### Step by step: matching a target Debye temperature among crystals of space group I4mm

The task is to pick, from 13 crystals of space group I4mm, a crystal whose Debye temperature is 570.5 K, give or take 10.0 K. Each candidate is calculated in turn with PBE, using VASP. Earlier calculations give us the volume per atom of every candidate. These values are collected in the following table.

\begin{tabular}{lr}
\hline
candidate & volume per atom (Å³) \\
\hline
WSiGe & 14.552 \\
YScInN3 & 13.207 \\
CoNiCu & 11.253 \\
LaAl3Ni & 19.433 \\
La4BiSb & 33.657 \\
AlCoCu & 11.983 \\
ScAlGaN3 & 10.056 \\
CeNi2SiGe & 16.137 \\
SrTi2PbO6 & 12.855 \\
Ta2W2Mo & 16.802 \\
YSc2In2N5 & 12.866 \\
SrZnSi3 & 19.639 \\
FeCoNi & 11.191 \\
\hline
\end{tabular}

Earlier results for crystals of space group I4mm show that those with a larger volume per atom mostly have a lower Debye temperature. We can use this to guide our choice among the candidates.

To begin, we calculate SrZnSi3 and obtain a Debye temperature of 349.1 K. Too low, so next comes ScAlGaN3 with a smaller volume per atom of 10.056 Å³, giving 811.7 K. The last two results define a straight line, and that line meets the target at a volume per atom of about 15.053 Å³. Of the remaining candidates, WSiGe, with 14.552 Å³, is the best match. It gives 507.5 K. If we draw a straight line through the last two results, it reaches the target at a volume per atom of roughly 13.621 Å³. The closest remaining candidate is YScInN3 (13.207 Å³), which gives 568.3 K. That is within the tolerance, which means we have found the crystal we wanted.